Target minimum direct gap for GaAlAs2 (R3m): a search over pressure

I search for the pressure that brings the minimum direct gap of GaAlAs2 (R3m) to 0.728 eV ± 0.007 eV, calculating with PBE in GPAW 26.7.0. The settings I can compute are limited to 0, 0.5, 1 and 1.5 GPa.

The first run, at 0 GPa, gives 0.680 eV. My first run used the setting at one end of the range, and its result came out too low. That leaves only settings on one side, so I ran 1 GPa next, which gives 0.772 eV. The linear estimate from the last two runs is about 0.52 GPa. I run the closest setting, 0.5 GPa, and get 0.727 eV. The value is close enough to 0.728 eV, so I end the search after three runs.

For reference, I give the full list of runs in the order in which they were carried out.

| pressure (GPa) | minimum direct gap (eV) |
|---|---|
| 0 | 0.680 |
| 1 | 0.772 |
| 0.5 | 0.727 |